# Among films with (100) faces: a crystal with a specified ionisation energy

Among 10 films with (100) faces, the task is to find a crystal whose ionisation energy is 5.17 eV to within 0.10 eV. The ionisation energy is calculated with HSE06, in VASP 6.6.1, candidate by candidate. Structures come from an earlier relaxation with PBEsol.

Earlier calculations supply the band gap for the candidates, tabulated here.

| candidate | crystal structure | film | band gap (eV) |
|---|---|---|---|
| Cu2AgCl3(100) | I-4m2 | 5.7 Å | 2.7 |
| Al2GaAs3(100) | I-4m2 | 6.0 Å | 0.9 |
| Sc2GeTe4(100) | I-4m2 | 11.7 Å | 1.1 |
| LiSbTe2(100) | P-42_1m | 14.6 Å | 0.8 |
| KLaTiO4(100) | P4/nmm | 7.6 Å | 4.4 |
| SiO2(100) | P4_12_12 | 10.0 Å | 3.9 |
| MgZnO2(100) | Pmmn | 4.5 Å | 1.1 |
| LaTaSi2O8(100) | I-4m2 | 6.9 Å | 4.7 |
| La2Zn2BiSbO2(100) | – | 8 Å, Bi at the surface | 0.9 |
| Al5Sb3As2(100) | I-4m2 | 8.5 Å | 1.3 |

Earlier results suggest that, within films with (100) faces, the ionisation energy is mostly higher where the band gap is larger. This informs the next choice.

1. A first calculation, for Al2GaAs3(100), gives 5.68 eV.
2. Above target. Next is LiSbTe2(100), whose band gap is smaller, at 0.8 eV. It returns 5.13 eV.

That matches the target of 5.17 eV within the tolerance, so this is the crystal looked for, found after two runs.